**Adjusting biaxial strain in the (0001) plane to set the density of CrMoN2 (P6_3/mmc)**

The aim is to find the biaxial strain in the (0001) plane at which the density of CrMoN2 (P6_3/mmc) equals 7.857 g/cm³ to within 0.020 g/cm³. Calculations were performed with PBEsol in Quantum ESPRESSO. Within this data set, the setting takes the values 0, +1.2, +2.4 and +3.6 % only.

The initial calculation at +2.4 % yields 8.000 g/cm³. It is known that stretching a crystal usually lowers its density. As the value so far is too high, the next run used +3.6 % and yielded 7.862 g/cm³. With this result inside the tolerance, the search is complete. It required two runs.